We look for the biaxial strain in the (001) plane at which the mean nearest-neighbour distance of AlF3 (ReO3 type) reaches 1.7886 Å within 0.0020 Å, and answer this with PBEsol calculations in GPAW. Calculations are possible at -3, -2, -1 and 0 % and at no intermediate or further settings.

A first calculation at 0 % gives 1.8133 Å. The value so far is too high. Since stretching a crystal usually moves its atoms apart, the next run moves to -2 %, which gives 1.7884 Å. The value falls within the tolerance, and the search concludes here.